# Pressure as a control on the lattice parameter a of SrCaSi (Pnma)

This search targets a lattice parameter a of 7.4950 Å, within 0.0300 Å, for SrCaSi (Pnma). The variable is the pressure, and PBE calculations in the unnamed code supply each value. We restrict the runs to 0, 2, 4 and 8 GPa, and no intermediate settings are computed.

The first run, at 0 GPa, gives 8.0948 Å. The value so far is too high. Since pressure usually shortens the lattice parameters, the search moves to 4 GPa, which gives 7.7750 Å.

The two most recent runs define a straight line that meets the target at about 7.5 GPa. The run at 8 GPa, the nearest available setting, gives 7.4821 Å. The value now falls within the tolerance, which ends the search after three runs.